At what share of Si replaced by Sn does the maximum zone-centre vibration frequency of SiC (zinc blende) reach 638.4 cm⁻¹, to within 8.0 cm⁻¹? This is answered with a series of PET-OMat-S calculations in UPET 0.3.1. The workflow supports runs at the following settings only: 0, 25, 50, 75 and 100 %.

At 0 %, the initial run yields 802.0 cm⁻¹. The first run used a setting at the end of the available range, and its result was too high. Only settings on one side therefore remain, and the next to try is 25 %, which gives 786.6 cm⁻¹. This moves towards the target without reaching it. Continuing in the same direction, 50 % gives 705.7 cm⁻¹.

A straight line through the last two runs reaches the target at about 71 %. The nearest available setting is 75 %, which gives 660.5 cm⁻¹. The change was in the right direction but too small, so we go further, to 100 %, which yields 619.4 cm⁻¹. The search ends without a match. Settings 75 % and 100 % are adjacent and bracket 638.4 cm⁻¹, yet both results fall outside the tolerance. Of the two, 100 % comes closest with 619.4 cm⁻¹, and linear interpolation places the target at roughly 88 %.